Among 16 point defects in crystals that contain tin, the aim is a defect formation energy of 4.31 eV (tolerance 0.50 eV). Candidates are calculated one by one using LDA in VASP. Previous calculations provide the following values of outward shift of the neighbours for the candidates:

| candidate | crystal structure | defect | mean outward shift of neighbours (Å) |
|---|---|---|---|
| Mn2MoSnO7 | Cm | O vacancy (site 1 of 5), cell of 32 atoms | -0.18 |
| HfGeSn2O8 | Cmm2 | Sn vacancy (site 2 of 2), cell of 23 atoms | 0.15 |
| TiSnSeS3 | P3m1 | S-on-Sn antisite, cell of 24 atoms | -0.11 |
| MgZnSn2O6 | R3 | Zn-on-Sn antisite (site 2 of 2), cell of 40 atoms | -0.01 |
| Mg2SiSnN4 | I-4 | Mg-on-Si antisite, cell of 32 atoms | 0.25 |
| CuSnO2 | Pm | Sn vacancy (site 2 of 3), cell of 23 atoms | 0.24 |
| Ti4ZnSnN2 | P-6m2 | N vacancy, cell of 31 atoms | 0.04 |
| ZrSnTe | P4/nmm | Sn vacancy, cell of 23 atoms | -0.07 |
| SiGeSn2O8 | C2/m | O vacancy (next to 1 Ge and 2 Sn), cell of 35 atoms | -0.07 |
| MgSn2O4 | Imma | Sn-on-Mg antisite, cell of 28 atoms | 0.29 |
| Ba2TiSnO6 | Fm-3m | Ba vacancy, cell of 29 atoms | 0.05 |
| SnSiO4 | Cmmm | Si vacancy, cell of 23 atoms | 0.20 |
| RbKSn2O3 | R-3m | K-on-Rb antisite, cell of 28 atoms | -0.07 |
| SrAg2Sn2 | I4/mmm | Sn vacancy, cell of 24 atoms | -0.64 |
| Cs2SnCl6 | Fm-3m | Cl vacancy, cell of 35 atoms | 0.08 |
| Ta3SnS6 | P6_3/mcm | Ta-on-Sn antisite, cell of 40 atoms | -0.37 |

For point defects in crystals that contain tin, a higher defect formation energy has mostly been found together with a larger outward shift of the neighbours, and the selection relies on this.

First, the Si vacancy in SnSiO4 is calculated, yielding 14.34 eV. Too high: the next candidate needs a smaller outward shift of the neighbours. The Ta-on-Sn antisite in Ta3SnS6, at -0.37 Å, yields -0.53 eV. From a straight line through the latest two points, the target corresponds to an outward shift of the neighbours of about -0.18 Å. We calculate the O vacancy in Mn2MoSnO7 (-0.18 Å), the closest match, and obtain 3.02 eV. A linear estimate from the last two results places the target near an outward shift of the neighbours of -0.11 Å. The closest remaining candidate, the S-on-Sn antisite in TiSnSeS3 at -0.11 Å, yields 2.27 eV. Contrary to the expected trend, the S-on-Sn antisite in TiSnSeS3 moves the result away from the target. The outward shift of the neighbours is clearly not the whole story. To raise the result, the search moves to a larger outward shift of the neighbours with the Zn-on-Sn antisite in MgZnSn2O6 (-0.01 Å), which gives 4.51 eV. This is the crystal sought, and the search ends after five runs.